Our goal: tune the strain along [001] under uniaxial stress until the density of Ba2TiSnO6 (Pmm2) comes to 6.694 g/cm³, to within 0.006 g/cm³. Each run is a PET-OMAD-S calculation done in UPET 0.3.1. Keep in mind that runs are possible only at -1.6, -0.8, 0, +0.8 and +1.6 %, and at no other setting.

At 0 %, our first calculation comes out at 6.648 g/cm³.

The value so far is too low. We know that stretching a crystal usually lowers its density, so the next setting should be on the side this points to. That is −1.6 %, and it gives 6.707 g/cm³.

We know the answer lies somewhere between −1.6 % and 0 %. So we pick −0.8 % in that range and get 6.677 g/cm³.

The target lies between the results for −1.6 % and −0.8 %, which are neighbouring settings, but neither result is within the tolerance. The closest is −1.6 %, with 6.707 g/cm³. A straight line between the two results reaches 6.694 g/cm³ at about −1.25 %.